Tuning the density of PbS (rock salt) through the share of Pb replaced by Sn

Calculations with PET-OMat-S in UPET are used to find the share of Pb replaced by Sn at which PbS (rock salt) has a density of 6.2 g/cm³, to within 0.1 g/cm³. At settings other than 0, 25, 50, 75 and 100 %, no runs could be done.

The search begins at 0 %, and the result there is 7.3 g/cm³.

With the first run at the limit of the range and its value too high, only the settings on the far side were left to try. 25 % came next and gave 6.8 g/cm³.

The last two runs give a linear estimate of about 55 %. The nearest setting to this is 50 %, where the result is 6.2 g/cm³.

This is within the tolerance, so the search ended after three runs.